The question here is what biaxial strain in the (001) plane brings the mean nearest-neighbour distance of Mg3ZnO4 (P4/mmm) to 2.057 Å, to within 0.002 Å. Calculations with PET-MAD-S 1.6 in UPET answer it. For this check, the available settings are -2.4, -1.6, -0.8 and 0 %, so the answer has to come from one of those.

Run 1 at 0 % comes out at 2.101 Å. The value so far is too high. Since stretching a crystal usually moves its atoms apart, the next run goes to -1.6 %, which gives 2.074 Å. A linear estimate gives about -2.61 %. The closest available setting is -2.4 %, with 2.057 Å. This one is inside the tolerance, and the search ends with three runs.